We want the biaxial strain in the (110) plane at which SiO2 (rutile) has a Poisson's ratio of 0.192, within 0.001. The calculations for this are done with PBEsol in Quantum ESPRESSO 7.5. The available settings are 0, +1, +2 and +3 %, and runs can only be done at these values.

Our first run is at 0 %. It gives 0.210. Here is what we know so far: the first run used the end of the range, and its value is too high. The remaining settings all lie on one side of it. Trying +2 % next, we get 0.192. That is close enough to the target of 0.192, so the search stops here after two runs.